Finding the biaxial strain in its plane that gives HfVS4 (single layer) a chosen film height

The biaxial strain in its plane is varied for HfVS4 (single layer). The aim is a film height of 2.83 Å, with a tolerance of 0.01 Å. VASP 6.6.1 computes each run with PBE. The available settings are 0, +1, +2 and +4 %. No others can be used.

At +2 %, the first run yields 2.89 Å.

This is too high. One run does not show which way to go. A second run at +4 % gives 2.83 Å.

This is within the tolerance. The search ends.